Among 14 crystals of space group I-4m2 that contain oxygen, we look for one whose volume per atom comes to 15.5 Å³, allowing 0.2 Å³. The volume per atom is obtained with LAK in VASP 6.6.1, candidate by candidate. The table below lists the mean atomic mass of each candidate, which is already known.

```
candidate  mean atomic mass (u)
YAgSO                        61
Hf2SiGeO8                    49
Y2AsPO8                      34
NbGaO4                       38
NbVBi2O8                     57
HfSi2GeO8                    36
Hf2WSiO8                     58
ZrHf2SiO8                    50
HfSi2SnO8                    40
NbAlO4                       31
YTaGe2O8                     45
ScNbSi2O8                    27
Hf2SiSnO8                    53
HfTiSi2O8                    34
```

Previous results for crystals of space group I-4m2 that contain oxygen indicate that a higher mean atomic mass mostly comes with a larger volume per atom. Candidates are chosen with this in mind.

Calculated first, ZrHf2SiO8 has a volume per atom of 12.1 Å³.

The result lies below the target. The next candidate therefore has a higher mean atomic mass, namely YAgSO at 61 u, and gives 19.0 Å³.

Since the value exceeds the target, the search moves to Hf2SiSnO8, whose mean atomic mass of 53 u is lower. Its result is 12.0 Å³.

Fitting a straight line to the last two results gives about 57 u as the mean atomic mass for the target. With 57 u, NbVBi2O8 is the nearest candidate left, and it comes out at 15.5 Å³.

This crystal is the one sought, and the search ends after four runs.